### Selection of a crystal with a target effective hole mass from crystals of space group R3m

The question is which of 12 crystals of space group R3m has an effective hole mass of 0.233 mₑ, within 0.040 mₑ. Candidates were calculated one after another with PBE+D3(BJ) using VASP.

The candidates are listed below together with their band gap, as determined in earlier calculations.

```
candidate   band gap (eV)
Ti2BrN2Cl           0.665
Zr2BrN2Cl           1.602
LiSbNF              1.376
CaMgPI              1.826
MoSe2               0.741
Sb3AsTe5S           0.303
ScAlO3              2.763
Hf2BrN2Cl           2.000
W3MoS8              0.875
Ga2In2Se3S          0.392
Al4Se3S             1.199
W4Se7S              0.896
```

The selection was guided by earlier results for crystals of space group R3m, in which a larger band gap is mostly accompanied by a larger effective hole mass.

The search was begun with Zr2BrN2Cl, for which 0.983 mₑ was obtained.

A crystal with a smaller band gap was needed after this high value, and Ga2In2Se3S, at 0.392 eV, was calculated, giving 0.157 mₑ.

By a linear estimate from the two latest results, the target corresponds to a band gap of about 0.503 eV. The closest remaining candidate, Ti2BrN2Cl at 0.665 eV, yielded 0.968 mₑ.

The search was concluded without a match. On the basis of the results obtained and the rule by which the search was guided, the sought crystal would be expected to have a band gap between 0.392 eV and 0.665 eV, but none of the remaining untried candidates falls in that range. The closest value found was that of Ga2In2Se3S, at 0.157 mₑ.